### Locating a required energy of the first bright exciton among crystals that contain titanium

Aim: to find which of 9 crystals that contain titanium has an energy of the first bright exciton of 5.28 eV, within 0.04 eV. The energy of the first bright exciton is calculated with G0W0+BSE in VASP 6.6.1, one candidate at a time. Geometries were taken from a prior relaxation with r2SCAN. Earlier calculations give the following values of refractive index at 589 nm with excitons for the candidates.

| candidate | refractive index at 589 nm, with excitons |
|---|---|
| MgTiO3 (R3c) | 2.11 |
| TiZnO3 (R-3) | 2.24 |
| BaTiF6 (R-3m) | 1.61 |
| CdTiO3 (R3c) | 2.40 |
| Ti3GeO8 (P-4m2) | 1.73 |
| TiGeO4 (F-43m) | 1.65 |
| CaTiO3 (R3c) | 2.25 |
| TiO2 (Fd-3m) | 1.83 |
| TiGe3O8 (P-4m2) | 1.58 |

For crystals that contain titanium, previous results show that the energy of the first bright exciton is mostly lower where the refractive index at 589 nm with excitons is higher. The next candidate is chosen with this in mind.

1. CdTiO3 is calculated first, giving an energy of the first bright exciton of 3.94 eV.
2. Below target. Next: TiO2, lower refractive index at 589 nm with excitons (1.83). Result: 4.73 eV.
3. Since the value lies below the target, TiGe3O8 is chosen for its lower refractive index at 589 nm with excitons of 1.58. Its result is 5.64 eV.
4. Joining the two latest results by a straight line places the target near a refractive index at 589 nm with excitons of 1.68. TiGeO4, with 1.65, is the nearest remaining candidate and yields 5.26 eV.

This crystal is therefore the one sought, and no further candidates are examined.